Search among crystals of space group Pm-3n for a wanted longitudinal speed of sound

Question: which of 15 crystals of space group Pm-3n has a longitudinal speed of sound of 4.58 km/s, within 0.10 km/s? The longitudinal speed of sound is calculated for one candidate at a time with MACE-MPA-0 in MACE 0.3.16. Earlier calculations give the following mean nearest-neighbour distance for the candidates.

```
candidate  mean nearest-neighbour distance (Å)
Ta3Ir                                     2.65
MnW3                                      2.53
Hf3Pt                                     2.78
Ta3Pd                                     2.65
Nb3In                                     2.74
Nb3Pt                                     2.67
PtW3                                      2.57
NiMo3                                     2.52
AgMo3                                     2.59
Fe3As                                     2.37
Mo3Ge                                     2.56
Mn3Si                                     2.30
TcW3                                      2.56
Nb3Cd                                     2.72
Ta3Pt                                     2.65
```

The choice of candidate relies on earlier results for crystals of space group Pm-3n, in which a larger mean nearest-neighbour distance mostly came with a lower longitudinal speed of sound.

The first candidate, Mo3Ge, gives 6.36 km/s. A larger mean nearest-neighbour distance should lower the result. Candidate Hf3Pt (2.78 Å) gives 3.27 km/s. From a linear estimate the target lies at a mean nearest-neighbour distance of about 2.69 Å. Nb3Pt, with 2.67 Å, comes nearest of those left and gives 5.36 km/s. Linear estimate from the last two results: mean nearest-neighbour distance about 2.71 Å. Closest remaining candidate Nb3Cd (2.72 Å) gives 4.62 km/s. This crystal is the one sought. Search complete.